For ZnSe (zinc blende), the share of Se replaced by S was varied to bring the mean nearest-neighbour distance to 2.400 Å, within 0.006 Å. Each run was an AM05 calculation in SIESTA 5.4.2. Calculations could be done only for the settings 0, 25, 50, 75 and 100 %, and no values between or beyond these were available.

The search began at 75 %, with a result of 2.362 Å.

The value was below the target. Since one run could not show the direction, a second run was made at 25 %, which gave 2.399 Å. Since this lay within the tolerance, no further runs were needed, and two runs had been made in total.